## Candidate search by minimum direct gap across films that contain boron

Target: a minimum direct gap of 1.04 eV, within 0.07 eV, among 10 films that contain boron. Each candidate is calculated in turn with PBE in CP2K 2026.2.

The table below lists the mean nearest-neighbour distance of each candidate, taken from earlier calculations.

```
candidate      crystal structure                    film  mean nearest-neighbour distance (Å)
BAs(110)             zinc blende                  10.1 Å                               2.0557
LiBC5(010)                  Amm2                  11.5 Å                               1.5313
BP(110)              zinc blende                   7.9 Å                               1.9305
In2BN3(110)                    –  11 Å, B at the surface                               1.8635
Al5B2N7(110)                   –  11 Å, B at the surface                               1.7456
GaBSb2(11-20)                R3m                   4.1 Å                               2.3349
BN(11-20)               wurtzite                   6.4 Å                               1.4983
InBP2(11-20)                 R3m                   7.3 Å                               2.0972
AlBPN(11-20)                P3m1                   6.3 Å                               1.7021
AlBN2(11-20)                P3m1                   7.1 Å                               1.5975
```

For films that contain boron, earlier results link a larger mean nearest-neighbour distance to a smaller minimum direct gap in most cases. The choice of candidates follows that trend.

Starting with BN(11-20) gives a minimum direct gap of 4.01 eV. Next, GaBSb2(11-20), picked for its larger mean nearest-neighbour distance of 2.3349 Å because the last value was too high. It returns 1.08 eV. This is the crystal the search was looking for, so it ends here.